The aim is a density of 15.57 g/cm³ for TaW5N6 (Pm), within 0.02 g/cm³, by changing the biaxial strain in the (001) plane. Each setting was calculated with r2SCAN, using VASP. Keep in mind that we can only run the calculations at -0.8, 0, +0.8 and +1.6 %, so the answer has to be one of those settings.

Starting at 0 %, the value is 15.84 g/cm³.
The current result is too high, and stretching a crystal usually lowers its density. Putting those two together, the next setting to try was +1.6 %. It gave 15.56 g/cm³.
That is close enough to 15.57 g/cm³, so no further runs were needed.
To hit 15.57 g/cm³ exactly, interpolation between the runs suggests a setting near +1.543 %.